The aim of this search is to find the biaxial strain in the (001) plane at which the effective hole mass of Na2AlInSi4O12 (C2) reaches 3.88 mₑ, within 0.07 mₑ. Each run is an mBJ calculation in VASP. The crystal structures used here were relaxed beforehand with PBE. Runs are available only at the following settings: -1.2, 0, +1.2 and +2.4 %.

The starting point is 0 %, and the result there is 3.36 mₑ. The value so far is too low, but one run gives no direction. A second run at +2.4 % gives 4.36 mₑ.

From the last two runs, a linear estimate puts the target at about +1.2 %. The run is made at +1.2 %, the nearest available setting, and gives 3.89 mₑ. This value matches 3.88 mₑ within the tolerance, which ends the search.